### Finding a target bulk modulus within crystals of four elements

The task is to find, among 12 crystals of four elements, a crystal whose bulk modulus is 145 GPa, within 4 GPa. Each candidate is calculated in turn with PBE as implemented in the unnamed code. Earlier calculations provide the formation energy for every candidate. These values are collected below.

| candidate | formation energy (eV/atom) |
|---|---|
| Sc6In2CN (Fm-3m) | -0.92 |
| SrAl2GaSi (P-3m1) | -0.23 |
| Zn3Cd3Se5S (P3m1) | -0.66 |
| CdHgTeS (R3m) | -0.29 |
| SnPb3Se2S2 (Pmmm) | -0.51 |
| Y2Sc3GaN6 (R3) | -1.40 |
| ScInCu2O4 (P-3m1) | -1.74 |
| ZnHg3Se3S (R3m) | -0.32 |
| ZrHf3Si4S4 (I4mm) | -1.16 |
| Sc2AlGaO6 (R3) | -2.91 |
| MgZnSnO4 (Imma) | -1.81 |
| Y2ScAlO6 (R3) | -3.28 |

Earlier results for crystals of four elements show that those with a higher formation energy mostly have a lower bulk modulus. This tendency guides the choice among the candidates. Starting with Zn3Cd3Se5S, we obtain a bulk modulus of 51 GPa. The value falls short of the target, so we turn to a lower formation energy and calculate Sc2AlGaO6 (-2.91 eV/atom), which yields 175 GPa. Because this is too high, the search moves to MgZnSnO4, a crystal with a higher formation energy of -1.81 eV/atom. Its result is 145 GPa. This value agrees with the target of 145 GPa within the tolerance, so this crystal is the one looked for.